# Dependence of the mean nearest-neighbour distance of Ba2ZrTiSe6 (Pmm2) on pressure

For Ba2ZrTiSe6 (Pmm2), the aim is a mean nearest-neighbour distance of 2.7077 Å within 0.0030 Å, reached by varying the pressure. The runs use PET-OMat-S in UPET. Calculations are available only at the settings 0, 1.5, 3 and 6 GPa.

The first run, at 0 GPa, gives 2.7140 Å. Physical reasoning fixes the next step. The present value is too high, and pressure usually brings the atoms closer together, so the search continues with 3 GPa, giving 2.6847 Å. With the target bracketed by 0 GPa and 3 GPa, the search continues at 1.5 GPa, where the result is 2.7006 Å. The search ends without a setting that satisfies the tolerance. The results for 0 GPa and 1.5 GPa, adjacent among the available settings, bracket the target of 2.7077 Å without falling within the tolerance of it. The closest result is 2.7140 Å, obtained with 0 GPa. A straight line between the two results meets the target near 0.7 GPa.

The runs are summarized below in the sequence in which they were made.

\begin{tabular}{lr}
\hline
pressure (GPa) & mean nearest-neighbour distance (Å) \\
\hline
0 & 2.7140 \\
3 & 2.6847 \\
1.5 & 2.7006 \\
\hline
\end{tabular}